# The mean nearest-neighbour distance of CdS (zinc blende) as a function of biaxial strain in the (111) plane

The question addressed is which biaxial strain in the (111) plane brings the mean nearest-neighbour distance of CdS (zinc blende) to 2.5750 Å, within 0.0010 Å. Answers are obtained from PBE calculations carried out in VASP. Calculations are available only at the following settings: -3, -1.5, 0, +1.5 and +3 %.

The search begins at 0 %, where the result is 2.5687 Å.

So far the value is too low. It is known that stretching a crystal usually moves its atoms apart. The search therefore moves to +1.5 %, and the result is 2.5745 Å.

At +1.5 % the value of 2.5745 Å meets the target, and the search concludes after two runs.